Target: a volume per atom of 10.5 Å³, within 0.5 Å³. The candidates are 10 crystals of two elements. We run PBE calculations in VASP 6.6.1, one crystal after another.

The mean atomic mass is already known for every candidate. It is listed below.

| candidate | structure | mean atomic mass (u) |
|---|---|---|
| MnSn2 | I4/mmm | 97.45 |
| AlH2 | I4_1/amd | 9.67 |
| NaCl | Cmcm | 29.22 |
| Zr2Ge | cubic Laves | 85.03 |
| AlP5 | P-6m2 | 30.31 |
| RbPd | P2_1/m | 95.94 |
| HfPt2 | rutile | 189.55 |
| Ge3Sn4 | P6/mmm | 98.96 |
| Si5As3 | Im-3m | 45.65 |
| ZnO | I-43d | 40.69 |

We pick candidates using earlier results for crystals of two elements. In that group, mean atomic masses and volumes per atom mostly rise together.

For AlP5, the first candidate, we get 14.8 Å³. Since the value is too high, we look for a lower mean atomic mass. AlH2 has 9.67 u. It gives 10.6 Å³. This is the crystal the search was after. It took two runs to find it.